At which pressure does the lattice parameter a of SiO2 (I4/mmm) reach 8.77 Å, within 0.02 Å? SevenNet-0 calculations in SevenNet 0.13.0 answer this. Calculations are available only at 0, 3, 6, 9 and 12 GPa.

A first calculation at 0 GPa yields 9.01 Å. So far the value is too high. It is known that pressure usually shortens the lattice parameters. Accordingly 3 GPa is tried next and yields 8.92 Å. Drawing a straight line through the last two runs puts the target near 8.0 GPa. The closest available setting is 9 GPa, which gives 8.76 Å. This value is close enough to 8.77 Å, so no further runs are needed. Total: three runs.